The question is what share of In replaced by Al brings the bulk modulus of In6As5P (Cm) to 62 GPa, give or take 1 GPa. It is settled by PBE calculations in the unnamed plane-wave code. Calculations are limited to 0, 33.3, 66.7, 83.3 and 100 %.

A first run is made at 33.3 %. It gives 56 GPa. This falls short, but a single run gives no direction. A second run, at 83.3 %, gives 66 GPa. Drawing a straight line through the last two results puts the target near 63 %. At 66.7 %, the nearest available, the value is 63 GPa. This lies close enough to the target of 62 GPa, and the search stops after three runs.

Table of runs, in order of calculation.

\begin{tabular}{lr}
\hline
share replaced (\%) & bulk modulus (GPa) \\
\hline
33.3 & 56 \\
83.3 & 66 \\
66.7 & 63 \\
\hline
\end{tabular}